The question here is which of 8 crystals that contain zinc has a band gap of 1.121 eV, to within 0.060 eV. I calculated the band gap of the candidates one after another with PBEsol, using GPAW with local orbitals. For the geometries, I used structures relaxed beforehand with a different method, PBE. The mean atomic mass of each candidate is already known and is listed in the table below.

```
candidate	mean atomic mass (u)
ZnBeO2 (P3m1)	26.60
MnZnPI (P3m1)	69.55
ZnO (wurtzite)	40.69
ZrZnB2O6 (R-3)	27.42
ZnS (wurtzite)	48.72
ZnTe (wurtzite)	96.49
ZnTe (zinc blende)	96.49
ZnSe (wurtzite)	72.18
```

I chose candidates using a trend seen in earlier results for crystals that contain zinc: those with a higher mean atomic mass mostly have a smaller band gap.

1. My first calculation was for ZnTe (zinc blende), giving 1.032 eV.
2. With the result too low, I selected ZnSe, which has a lower mean atomic mass of 72.18 u. It yielded 1.081 eV.

The crystal thus meets the criterion, and the search was complete after two runs.